## A target effective electron mass among crystals that contain gallium

Question: which of 12 crystals that contain gallium has an effective electron mass of 0.102 mₑ, within 0.010 mₑ? The effective electron mass is calculated with PBEsol in VASP, one candidate at a time. The table lists the band gap of each candidate, as known from earlier calculations.

| candidate | structure | band gap (eV) |
|---|---|---|
| Ga5InAs2P4 | Cm | 0.77 |
| YAl2Ga2InN6 | P1 | 1.89 |
| GaAlP2 | Pmc2_1 | 1.32 |
| Al2GaInP4 | P-42m | 1.46 |
| KGaS2 | I-42d | 2.58 |
| Sc3AlGa4O12 | R3 | 4.14 |
| Ga3InN4 | P-43m | 0.98 |
| YMgGaSnN4 | Pm | 0.80 |
| Ga2AsBr | Pmn2_1 | 0.65 |
| Ga4AsP3 | P-43m | 1.15 |
| Ga6SbAsP4 | Cm | 0.74 |
| Na2GaH4ClO4 | P4/nmm | 4.12 |

Earlier results for crystals that contain gallium show that a larger band gap mostly goes with a larger effective electron mass, which guides the choice. The search starts with Ga5InAs2P4, which gives 0.079 mₑ. Since the result falls short of the target, the next candidate is chosen with a larger band gap. This is Ga3InN4, with a band gap of 0.98 eV, and its calculation yields 0.107 mₑ. This crystal fits the target, so the search stops here.